**Adjusting share of Ti replaced by Sn to reach a given lattice parameter c in BaTiS3 (P4mm)**

For BaTiS3 (P4mm), the share of Ti replaced by Sn giving a lattice parameter c of 6.1606 Å, within 0.0600 Å, is located through r2SCAN calculations in VASP. The answer must come from runs at 0, 25, 50, 75 and 100 %, since these are the only settings that can be computed.

Starting at 75 % gives 5.9746 Å. The first value was too low. A run at 25 %, made to find the direction, gives 5.0289 Å. Reversing direction to 100 % gives 6.1442 Å. This is close enough to 6.1606 Å. The search is complete.